The task: find the thickness of a film with (001) faces at which MoGe2 (Pnma) has a density of states near the Fermi level of 0.31 states/eV per atom, give or take 0.02 states/eV per atom. Each trial is a PBEsol calculation run in Quantum ESPRESSO. Only the settings 4.3, 8.5, 12.8 and 17.1 Å are open to us, so we work with these.

At 12.8 Å, the first calculation gives 0.37 states/eV per atom.
The value is above the target, but a single run does not show the direction. A second run at 4.3 Å gives 0.81 states/eV per atom.
The direction was wrong, so the next setting is 17.1 Å, on the other side. The result is 0.31 states/eV per atom.
That is within the tolerance of the target, so no further runs are needed.